Matching a wanted refractive index at 589 nm among crystals of two elements

Which of 11 crystals of two elements has a refractive index at 589 nm of 3.199, within 0.100? We calculate the refractive index at 589 nm for one candidate at a time, with r2SCAN+D3(BJ) in VASP. Earlier calculations supply one number per candidate: its minimum direct gap. The table gives these numbers.

| candidate | structure | minimum direct gap (eV) |
|---|---|---|
| AuCl3 | P2_1/c | 1.489 |
| MoSe2 | P6_3/mmc | 1.499 |
| SnS2 | P6_3mc | 1.882 |
| SiO2 | CdI2 type | 7.480 |
| ZrS2 | CdI2 type | 1.807 |
| SnS2 | P6_3/mmc | 0.594 |
| SiS2 | CdI2 type | 2.348 |
| Se2C | Cmce | 2.328 |
| ZrS2 | P6_3/mmc | 1.107 |
| CO2 | Cmce | 7.772 |
| RuO4 | C2/c | 2.652 |

Earlier results give a useful hint, at least for crystals of two elements. The minimum direct gaps and refractive indices at 589 nm mostly move in opposite directions. So a candidate with a larger minimum direct gap likely has a lower refractive index at 589 nm.

First up is SiS2, with a refractive index at 589 nm of 2.823.

That is too low. So the next crystal should have a smaller minimum direct gap. We pick AuCl3, with 1.489 eV. It gives 2.879.

Too low. SnS2 (P6_3/mmc) has a smaller minimum direct gap, namely 0.594 eV, so it comes next. It gives 3.479.

Fitting a straight line to the last two results gives a minimum direct gap of about 1.012 eV. So ZrS2 (P6_3/mmc) is next, at 1.107 eV. Its result is 3.054.

So the search comes up empty. The wanted minimum direct gap should sit between 0.594 eV and 1.107 eV. That follows from the results so far and from the rule that guided the search. But none of the remaining candidates lies in that range. The closest was ZrS2 (P6_3/mmc), with 3.054.